**Finding a suitable ionisation energy among films with (11-20) faces**

One by one, 16 films with (11-20) faces are calculated with PBEsol in GPAW, with the goal of finding an ionisation energy of 6.09 eV within 0.06 eV. As a starting point, the following table gives the band gap of each candidate, taken from earlier calculations.

```
candidate          crystal structure             film  band gap (eV)
Zn3Te2Se(11-20)                 P3m1            4.2 Å           2.40
ZnCdTeSe(11-20)                  R3m            4.3 Å           2.09
In3SbAs2(11-20)                 P3m1            8.8 Å           0.76
ZnCdSeS(11-20)                  P3m1            4.0 Å           2.55
KZnP(11-20)                 P6_3/mmc            8.1 Å           1.43
MgGeSe3(11-20)                   R3c           13.2 Å           0.55
Si2Ge3Sn(11-20)                 P3m1  4.0 Å, H-capped           1.96
GaP(11-20)                  wurtzite            9.7 Å           1.52
MgZnSe2(11-20)                   R3m            8.2 Å           2.26
AlGa2SbAs2(11-20)               P3m1            8.2 Å           0.79
In2AsP(11-20)                    R3m            8.5 Å           1.06
TiSi3C4(11-20)                  P3m1            7.8 Å           0.74
Al2BAs3(11-20)                  P3m1            7.6 Å           0.77
RbKCl2(11-20)                   R-3m            9.0 Å           4.37
Pb2SeS(11-20)                   P3m1           10.4 Å           0.35
MgCdSe2(11-20)                  P3m1            4.3 Å           2.53
```

Earlier results give a useful pointer here: among films with (11-20) faces, those with a larger band gap tend, in most cases, to have a higher ionisation energy as well. For GaP(11-20), the first candidate, the calculated ionisation energy is 5.50 eV. As the value is too low, the next candidate should have a larger band gap. For MgCdSe2(11-20), with 2.53 eV, the calculation gives 6.13 eV. The search thus ends with this crystal, which matches the target of 6.09 eV within the tolerance. In total it took two runs.